The task is to find a crystal among 13 crystals of space group P3m1 whose minimum direct gap is 1.23 eV. A deviation of 0.10 eV is allowed. We calculate one candidate after another with HSE06 in VASP 6.6.1. The crystal structures were relaxed beforehand with r2SCAN.

We already have the mean atomic mass of each candidate. The table shows these values.

```
candidate,mean atomic mass (u)
ZnCd3S4,66.4
Ca2Mg4Bi3As,87.9
Zn3CdSe2S2,66.3
Zn5CdO6,44.6
ScGaN2,35.7
AlBPN,20.7
AlGa3P4,45.0
ScAl5N6,22.0
MgCd2Se2S,73.2
Ga3SbP2,65.5
Zn2CdHg3S6,86.4
Mg2SeS,39.9
Al2BAs3,48.3
```

For crystals of space group P3m1, earlier results link two properties. A higher mean atomic mass mostly comes with a smaller minimum direct gap. We pick candidates with this in mind.

AlBPN is calculated first. Its minimum direct gap is 2.24 eV.

Too high. We move to a higher mean atomic mass and choose Zn5CdO6 (44.6 u). The result is 1.67 eV.

The last two results give a linear estimate. The target should lie at a mean atomic mass of about 63.0 u. Among those left, Ga3SbP2 is closest at 65.5 u. It yields 0.53 eV.

A straight line through the last two results puts the target at a mean atomic mass of about 52.7 u. Of the remaining candidates, Al2BAs3 comes nearest, with 48.3 u. It gives 1.21 eV.

The result is close enough to the target. This crystal is the answer.